The mean nearest-neighbour distance of AlAs (zinc blende) is to be brought to 2.4361 Å, within 0.0020 Å, by adjusting the thickness of a film with (110) faces. All runs use r2SCAN in VASP 6.6.1. The runs were restricted to 4, 8, 12.1 and 16.1 Å, and no other settings can be evaluated.

The first run, at 16.1 Å, gives 2.4416 Å. An extreme setting was used for the first run, and the resulting value exceeded the target. The remaining settings all lie on one side of it. Of these, 12.1 Å came next and gave 2.4367 Å. The target is thereby reached within the tolerance, which ends the search after a total of two runs.